Using Stillinger-Weber in LAMMPS, we calculate the elastic constant C11 of 17 crystals that contain cadmium one at a time until one comes to 105 GPa, within 2 GPa.

The mean nearest-neighbour distance of each candidate is known from earlier calculations and is listed below.

```
candidate	structure	mean nearest-neighbour distance (Å)
Zn2CdTeSe2	P3m1	2.53
CdHg2Te2S	P3m1	2.66
ZnCdHgSe3	P3m1	2.53
Cd2TeS	I-42d	2.61
Zn4CdTe5	R3m	2.65
CdHg4Te5	I-4m2	2.80
ZnCdHgTe3	P3m1	2.71
Zn2CdSe3	P3m1	2.48
Cd2HgTe3	P3m1	2.80
ZnCd4Te3S2	R3m	2.61
Cd4HgSe2S3	R3m	2.55
Cd6SeS5	P3m1	2.53
Cd8TeSe4S3	P3m1	2.58
CdHg7Te2S6	P3m1	2.56
ZnCdHgS3	P3m1	2.43
Cd5HgSe3S3	P3m1	2.56
Zn3CdSe3S	R3m	2.43
```

In earlier results for crystals that contain cadmium, candidates with a larger mean nearest-neighbour distance have mostly had a lower elastic constant C11, which points the search in a useful direction.

The search begins with CdHg4Te5, which gives 65 GPa. That is too low, so next we take a crystal with a smaller mean nearest-neighbour distance: Cd8TeSe4S3, whose mean nearest-neighbour distance is 2.58 Å. It gives 100 GPa. The linear estimate from the last two results places the target near a mean nearest-neighbour distance of 2.55 Å. The closest remaining candidate is Cd4HgSe2S3, at 2.55 Å, which yields 106 GPa. So this crystal is the answer, matching 105 GPa closely enough.